Target: a mean nearest-neighbour distance of 2.603 Å for Li2NbBiSe6 (R-3), within 0.002 Å. I vary the pressure and calculate with PBEsol, using CP2K. I have no settings other than 0, 1.5, 3 and 6 GPa to work with.

First run, at 0 GPa: 2.619 Å. The value so far is too high. Since pressure usually brings the atoms closer together, I moved to 3 GPa, which gave 2.599 Å. The target lies between the results at 0 GPa and 3 GPa, so I try 1.5 GPa. It gives 2.609 Å. The search ends without a match. 1.5 GPa and 3 GPa are neighbouring settings whose results bracket 2.603 Å, yet both miss the tolerance. I keep 3 GPa as the closest, at 2.599 Å. Interpolating linearly, 2.603 Å would be reached at about 2.4 GPa.